The aim is to identify, among 12 crystals that contain zirconium, one whose maximum zone-centre phonon frequency without LO shift equals 337.76 cm⁻¹ within 20.00 cm⁻¹. Each candidate is calculated separately in GPAW 26.7.0 using PBE. For each candidate, the mean nearest-neighbour distance is available from earlier work and appears in the table below.

```
candidate         structure  mean nearest-neighbour distance (Å)
SrZrO3     cubic perovskite                                2.255
Mg3Zr            Cu3Au type                                3.147
ZrSi              rock salt                                2.698
ZrO2               P4_2/mnm                                2.110
ZrCd3            Cu3Au type                                3.118
ZrSnPb2O6              P4mm                                2.157
ZrCoAs         half-Heusler                                2.527
ZrS2               P4_2/nmc                                2.553
Sr2ZrSnO6              C2/m                                2.174
ZrTaC2               P4/mmm                                2.280
ZrO2               fluorite                                2.209
Zr2Cu                I4/mmm                                2.863
```

For crystals that contain zirconium, previous results show a tendency for the maximum zone-centre phonon frequency without LO shift to be lower where the mean nearest-neighbour distance is larger. This is used to guide the search.

The first candidate is ZrCd3, whose maximum zone-centre phonon frequency without LO shift comes out as 163.03 cm⁻¹.

Too low. The search turns to Zr2Cu, whose mean nearest-neighbour distance of 2.863 Å is smaller, and finds 208.29 cm⁻¹.

Linear estimation from the two latest results points to a mean nearest-neighbour distance near 2.134 Å. The remaining candidate closest to this is ZrSnPb2O6 (2.157 Å), for which the result is 689.98 cm⁻¹.

From the last two results, a linear estimate suggests a mean nearest-neighbour distance of about 2.673 Å. The nearest candidate still available is ZrSi, with a mean nearest-neighbour distance of 2.698 Å. It returns 348.23 cm⁻¹.

This is close enough to the target of 337.76 cm⁻¹, and the search concludes with this crystal after four runs.